Finding the biaxial strain in the (0001) plane at which InSb (wurtzite) attains a chosen volume per atom

The aim here is to find at which biaxial strain in the (0001) plane the volume per atom of InSb (wurtzite) comes to 33.2 Å³, within 0.1 Å³. I answer this with LDA calculations in SIESTA. Calculations can be carried out only at the following settings: -1.5, -1, -0.5 and 0 %.

The initial calculation at 0 % resulted in 34.0 Å³. It is known that stretching a crystal usually gives it more volume. As my value so far was too high, I moved to -1 %, where the calculation gave 33.5 Å³. A linear estimate from the last two runs places the target near -1.60 %. I therefore ran at -1.5 %, the closest setting available, and obtained 33.2 Å³. This is close enough to 33.2 Å³ to fall within the tolerance, so no further runs were needed.